This section describes a search for the share of Y replaced by Lu at which the calculated lattice parameter c of Y2O3 (P-3m1) equals 5.8258 Å within 0.0040 Å. All runs used r2SCAN as implemented in the unnamed plane-wave code. Runs are available at 0, 25, 50, 75 and 100 % and at no other settings.

A calculation at 100 % gives a value of 5.7571 Å. An undershoot at the very first run, which used the outermost setting, leaves a single direction open. Moving one step in that direction, to 50 %, gives 5.8017 Å.

A straight line through the last two runs reaches the target at about 23 %. The nearest available setting is 25 %, which gives 5.8232 Å. As this falls within the tolerance, the search stops, having taken three runs in total.